Using PBE in CP2K 2026.2, we look for the pressure at which the density of LiBr (rock salt) equals 4.34 g/cm³ to within 0.06 g/cm³. Keep in mind that calculations are available only at 0, 5, 10 and 15 GPa, so the answer has to be one of these settings.

We start at 5 GPa and obtain 3.98 g/cm³. So far the result is too low. Recall that pressure raises the density. Following that, we try 10 GPa next and obtain 4.35 g/cm³. That is close enough to the target of 4.34 g/cm³, and the search ends after two runs.